Picking one of the crystals that contain rhenium by its mean nearest-neighbour distance

Out of 10 crystals that contain rhenium, I wanted one whose mean nearest-neighbour distance came to 2.72 Å within 0.03 Å. I ran LDA calculations in VASP 6.6.1, one candidate after another.

The mean atomic mass of each candidate was already known and is listed below.

```
candidate  structure  mean atomic mass (u)
Re2MoO9       P4/mmm                 51.03
ReMo2O9        P-3m1                 43.51
CsRe2P2       I4/mmm                113.46
Re2SeS3           Cm                 91.26
CrRe2          P-3m1                141.47
NbRe2      CdI2 type                155.11
AlRe3          Fm-3m                146.40
ReW        CsCl type                185.03
ReMoSe2S2      P-6m2                 84.04
ReMoSeS3        P3m1                 76.22
```

Earlier results for crystals that contain rhenium showed that those with a higher mean atomic mass mostly had a larger mean nearest-neighbour distance, so I used that to guide the choice.

The first candidate was CrRe2, and its mean nearest-neighbour distance came out as 2.60 Å.

Too low, so I moved to a higher mean atomic mass and tried NbRe2, whose mean atomic mass is 155.11 u. The result was 2.70 Å.

That matched the target of 2.72 Å within the tolerance, which made this crystal the answer.